At what pressure does the mean nearest-neighbour distance of Pt (fcc) come to 2.7358 Å within 0.0020 Å? I determined this with PET-OMAD-S calculations in UPET. The available runs cover 0, 5, 10 and 15 GPa and nothing in between.

Starting at 0 GPa, I obtain 2.7681 Å. With the value too high, I used what is known from physics: pressure usually brings the atoms closer together. That pointed me to 10 GPa, and the run gave 2.7366 Å. That is close enough, so no further runs were needed.